Search among 9 crystals that contain silicon for an effective electron mass of 0.211 mₑ, tolerance 0.006 mₑ. Method: PBE+D3 in CP2K, one candidate per run. All geometries come from a prior relaxation with r2SCAN.

From earlier calculations, the band gap of every candidate is known. It is listed below.

| candidate | structure | band gap (eV) |
|---|---|---|
| CdSi2SnO7 | C2 | 2.899 |
| Si3SnO8 | P2 | 3.748 |
| SiGeO4 | P2_1/c | 2.977 |
| Zn4SiGeSn2N8 | P1 | 1.427 |
| SiSn3O8 | P2 | 1.654 |
| CdSiGeSnO7 | P1 | 2.419 |
| Zn2SiSnN4 | Pc | 1.720 |
| K2SiF6 | Fm-3m | 7.705 |
| SnSiO4 | Pnc2 | 2.511 |

For crystals that contain silicon, earlier results show a trend: those with a larger band gap mostly have a larger effective electron mass. The search uses this.

Run 1 is SiGeO4. The effective electron mass comes out at 0.358 mₑ.

Too high, so we look for a smaller band gap. Zn4SiGeSn2N8 has 1.427 eV. It gives 0.167 mₑ.

The last two results, on a straight line, point to a band gap of about 1.784 eV. Zn2SiSnN4 (1.720 eV) is nearest and gives 0.210 mₑ.

This is the crystal that was looked for. The search ends after three runs.